# Searching crystals that contain zirconium for a target volume per atom

This page records a search among 9 crystals that contain zirconium for a volume per atom of 20.769 Å³ (tolerance 0.400 Å³). Calculations were done one by one with r2SCAN in the unnamed plane-wave code.

The candidates, with their known mean atomic mass:

```
candidate   structure  mean atomic mass (u)
ZrHfSe4          R-3m                 97.60
ZrTiSi            R3m                 55.73
ZrHfTiN3         I4mm                 59.93
Zr3Al      Cu3Au type                 75.16
ZrCo2Si2       I4/mmm                 53.05
ZrHfSi2O8       I-4m2                 37.82
ZrTa            P-3m1                136.09
ZrCdO3            R3c                 50.33
MgZrF6            R-3                 28.69
```

I chose the next candidate using a trend from earlier results for crystals that contain zirconium: where the mean atomic mass is higher, the volume per atom is mostly larger as well.

I began with ZrHfTiN3 and got 11.191 Å³.

That is too low, so next is a crystal with a higher mean atomic mass: ZrHfSe4, with 97.60 u. It gives 22.315 Å³.

That is too high, so next is a crystal with a lower mean atomic mass: Zr3Al, with 75.16 u. It gives 20.949 Å³.

That is close enough to 20.769 Å³, so the search ends with this crystal.